## Searching among crystals of space group P1 for a wanted Young's modulus

Using PET-MAD-S 1.6 in UPET 0.3.1, we calculate the Young's modulus of 14 crystals of space group P1 one by one until a value of 107 GPa, within 5 GPa, turns up. From earlier calculations, the mean nearest-neighbour distance of each candidate is already known:

```
candidate       mean nearest-neighbour distance (Å)
Zn2Pb2SbAsP2                                   2.48
ScAlCu2SeS3                                    2.31
Sc3Ga4InN8                                     1.99
AlGa2As2P                                      2.41
Cd2Cu4Si2Te7Se                                 2.53
Zn2Sn2SbAsP2                                   2.46
Si10Ge5Pb                                      2.38
Zn2Ge2SbAsP2                                   2.40
In4Se5S                                        2.56
ZnCdHgTe3                                      2.71
Mg3ZnSi4N8                                     1.82
ZnAu2GeTe2Se2                                  2.47
Ga4In4As3P5                                    2.44
AlIn5SbAs3P2                                   2.53
```

Earlier results for crystals of space group P1 point to a trend. A larger mean nearest-neighbour distance mostly comes with a lower Young's modulus, so we pick candidates accordingly. First up is AlIn5SbAs3P2, which gives 72 GPa. Because the result is too low, AlGa2As2P is calculated next. Its mean nearest-neighbour distance of 2.41 Å is smaller, and it yields 106 GPa. This is the crystal we were looking for, so the search ends here.